I looked for the pressure at which HfTiSiGeO8 (I-4m2) has a lattice parameter c of 6.150 Å, within 0.005 Å. The runs used PET-MAD-S 1.6 in UPET. We can only run it at 0, 5, 10 and 20 GPa.

The first run, at 10 GPa, gave 6.121 Å.

We are too low at this point. It is known that pressure usually shortens the lattice parameters. That points to 5 GPa, which gives 6.148 Å. This lies within the tolerance of the target. The search took two runs.